## Search for a target formation energy among crystals that contain aluminium

Calculations with SevenNet-l3i5+D3(BJ) in SevenNet are used to find, among 11 crystals that contain aluminium, one whose formation energy equals -3.19 eV/atom within 0.10 eV/atom. One candidate is calculated at a time. Earlier calculations give the following values of volume per atom for the candidates.

| candidate | structure | volume per atom (Å³) |
|---|---|---|
| LuAlGa2S6 | R3 | 19.03 |
| Al5Ga2InSb4As4 | P1 | 26.86 |
| ScAlO3 | C2/m | 11.33 |
| AlInO3 | R3c | 10.33 |
| Y2Sc3AlN6 | Cm | 11.94 |
| YAl4N5 | Immm | 9.59 |
| ScAl3O6 | R3 | 9.28 |
| Mg4Al6SO12 | I-43m | 13.75 |
| Al4Ga3InN8 | Cm | 11.41 |
| ScAlCu2O4 | P-3m1 | 11.32 |
| Al4TeSe2S | P3m1 | 25.96 |

In earlier results for crystals that contain aluminium, the formation energy was mostly higher when the volume per atom was larger. This tendency is used to select among the candidates.

1. The first candidate is Al5Ga2InSb4As4, with a formation energy of -0.04 eV/atom.
2. The value is above the target. Next comes a crystal with a smaller volume per atom: ScAl3O6, at 9.28 Å³. Its result is -3.19 eV/atom.

With this result the target of -3.19 eV/atom is met within the tolerance, and this crystal is therefore the answer.